The goal is a surface energy of 1.220 J/m² for ZnSiN2 (P3m1), with a tolerance of 0.005 J/m², and the setting we vary is the thickness of a film with (11-20) faces. Each run is a PBEsol calculation in VASP. We can only run the calculation at a fixed set of settings, namely 4.6, 6.1, 7.6 and 9.1 Å.

The first run, at 7.6 Å, gives 1.207 J/m². We're below the target, and from one run we can't see which way to go. The next run, at 6.1 Å, gives 1.219 J/m². This is close enough to the target of 1.220 J/m², and we can stop.